Tuning the density of states near the Fermi level of NbWTe4 (P-6m2) by biaxial strain in the (0001) plane

At which biaxial strain in the (0001) plane does the density of states near the Fermi level of NbWTe4 (P-6m2) come to 0.683 states/eV per atom, within 0.006 states/eV per atom? We answer this with LDA calculations in PySCF 2.15.1. The geometries entering these calculations had been relaxed with rev-vdW-DF2. Calculations are available only at -3, -2, -1 and 0 %.

The first run, at 0 %, gives 0.558 states/eV per atom. At the extreme setting the first result was too low, which leaves settings on one side only. The next run, at -2 %, gave 0.628 states/eV per atom. A straight line through the last two runs reaches the target at about -3.6 %. The nearest available setting, -3 %, gives 0.686 states/eV per atom. This value falls within the tolerance, and no further runs are needed.